**Share of Si replaced by Sn and the linear thermal expansion coefficient at 300 K of SiC (zinc blende): locating a target value**

The task is to find the share of Si replaced by Sn at which SiC (zinc blende) has a linear thermal expansion coefficient at 300 K of 2.37 ×10⁻⁶/K. A deviation of 0.06 ×10⁻⁶/K is allowed. Each run is a calculation with PET-OMAD-S, done in UPET 0.3.1. Calculations are available only at 0, 25, 50, 75 and 100 %.

First, a run at 100 %. This gives 4.35 ×10⁻⁶/K. The first run used a setting at one end of the range, and its value is too high. Only settings on one side remain. The next run uses 75 %. It gives 3.67 ×10⁻⁶/K. The last two runs define a straight line. On it, the target lies at roughly 27 %. The closest setting we can use is 25 %, which gives 2.55 ×10⁻⁶/K. Right direction, not far enough. Next is 0 %, which gives 2.40 ×10⁻⁶/K. This value is close enough to the target of 2.37 ×10⁻⁶/K. The search stops here.